Using PET-OMat-S in UPET, I calculate the maximum zone-centre phonon frequency without LO shift of one candidate at a time until one of 10 crystals of space group P-3m1 reaches 417.9 cm⁻¹, within 30.0 cm⁻¹. The table shows the mean nearest-neighbour distance of the candidates, taken from earlier calculations.

```
candidate,mean nearest-neighbour distance (Å)
Nb2GaAsS4,2.52
Zr4Sn2CN,2.50
BaCaSi4,2.67
HfRu2N3,2.14
CrMo3N4,2.13
Al6Co2NiIr3,2.55
Ga2PbH2,1.89
NaAgB2C2,1.98
Al6Co2AgIr3,2.54
Hf2VO6,2.13
```

Within crystals of space group P-3m1, the earlier data show that a larger mean nearest-neighbour distance usually means a lower maximum zone-centre phonon frequency without LO shift. This guides which crystal I look at next. The first candidate is HfRu2N3. Its maximum zone-centre phonon frequency without LO shift comes out as 600.4 cm⁻¹. The result lies above the target. Next I take Zr4Sn2CN, with a larger mean nearest-neighbour distance of 2.50 Å, and obtain 561.1 cm⁻¹. That is too high, so I turn to a crystal with a larger mean nearest-neighbour distance: BaCaSi4, whose mean nearest-neighbour distance is 2.67 Å. It gives 413.6 cm⁻¹. So this is the crystal the search was after, and I stop here.